**Selecting one of the crystals that contain arsenic by its density**

I looked for a crystal among 11 crystals that contain arsenic with a density of 5.0 g/cm³, within 0.1 g/cm³, calculating the density for one candidate at a time with MACE-MPA-0+D3(BJ) in MACE 0.3.16.

Each candidate's mean atomic mass is known in advance, as shown in the table below.

```
candidate    structure  mean atomic mass (u)
Ga2In2Bi3As        R3m                 133.9
Al2Ga3InAs6         Cm                  69.0
Al3InSb3As         R3m                  79.5
TaAsO4            Pnna                  53.3
Al4Sb2AsP           Cm                  57.2
Al4AsN3          P-43m                  28.1
CuAsBr4           C2/m                  76.3
AgAsBr4           C2/m                  83.7
Sr4As2O         I4/mmm                  73.8
GaIn3As4         P-43m                  89.2
Zn2Sn2AsP3          C2                  67.0
```

In earlier results for crystals that contain arsenic, the ones whose mean atomic mass is higher mostly have a density that is higher. This trend, which I apply only within crystals that contain arsenic, guided the choice. The density of CuAsBr4, the first candidate, is 4.8 g/cm³. To raise the result, I turned to AgAsBr4, which has a higher mean atomic mass of 83.7 u. Its result is 4.9 g/cm³. With this result, the crystal meets the target value 5.0 g/cm³, and no further candidates were needed.